### Finding the pressure that gives HfO2 (P4_2/nmc) the density we want

Which pressure gives HfO2 (P4_2/nmc) a density of 11.01 g/cm³, to within 0.02 g/cm³? We find out by calculating with LDA in Quantum ESPRESSO 7.5. We can only run calculations at 0, 2.5, 5 and 7.5 GPa, so those are the settings we have to work with.

At 2.5 GPa, our first calculation gives 11.12 g/cm³. Right now we are too high. Here the physics helps: pressure raises the density. That points us to 0 GPa, which gives 11.00 g/cm³. We are within the tolerance now, so we can stop. In total it takes two runs. Reading between the runs, we'd reach exactly 11.01 g/cm³ at about 0.21 GPa.